## Selection of a crystal with a chosen density from crystals of space group P-31m

The search concerns 10 crystals of space group P-31m. The aim is to find one with a density of 20.6 g/cm³ ± 0.4 g/cm³, calculating the candidates one at a time with HSE06 in the unnamed plane-wave code. Listed below is the mean atomic mass, already available, for each candidate.

```
candidate  mean atomic mass (u)
SrTa2O6                   60.61
Fe7Ni2                    56.48
V6CN2                     38.41
Nb6CN2                    66.38
Mo2C                      67.97
Ta6CN2                   125.08
CaZnTe2                   90.16
SrBi2O6                   66.84
Pd2Ir7                   173.15
Cr2N                      39.33
```

In earlier results for crystals of space group P-31m, the mean atomic mass and the density mostly rise together: a higher mean atomic mass comes with a higher density. The search uses this. The first candidate is Ta6CN2. Its density comes out as 15.6 g/cm³. Since the value is too low, the search moves to a higher mean atomic mass. Pd2Ir7, with 173.15 u, gives 20.4 g/cm³. This crystal fulfils the condition. The search ends after two runs.